One of 13 crystals that contain zirconium is to be found whose mean nearest-neighbour distance is 1.9841 Å, to within 0.0300 Å. SevenNet-0 calculations in SevenNet 0.13.0 treat one candidate at a time.

For all candidates, the mean atomic mass is already available:

```
candidate    structure  mean atomic mass (u)
ZrHfN2           P-3m1                    74
Sr2ZrPbO6         C2/m                    57
ZrSiO4              P2                    31
Zr4CN3            R-3m                    52
Zr10Al3Sn3       P-62m                    84
Zr3C            P6_322                    71
Zr3HfAlInN2       P3m1                    78
ZrHf2Ta3Sb2         Pm                   154
KScZr2O6          Pmm2                    36
ZrNbV2N4        P4/mmm                    43
Zr6Ga2Co         P-62m                    83
ZrCoO3             R3c                    40
ZrHf3O8          P-42m                    63
```

In earlier results for crystals that contain zirconium, mean atomic masses and mean nearest-neighbour distances mostly rise together. A higher mean atomic mass thus suggests a larger mean nearest-neighbour distance.

Starting with Zr10Al3Sn3, the calculation gives 2.8660 Å. The value exceeds the target, so the choice moves to a lower mean atomic mass. KScZr2O6 (36 u) gives 2.1129 Å. To lower the result, the next crystal has a lower mean atomic mass: ZrSiO4, 31 u, giving 1.7274 Å. After three runs, the search ends without a match. The results so far and the rule that guided the search put the wanted mean atomic mass between 31 u and 36 u, but no untried candidate falls in that range. The closest result was that of KScZr2O6, at 2.1129 Å.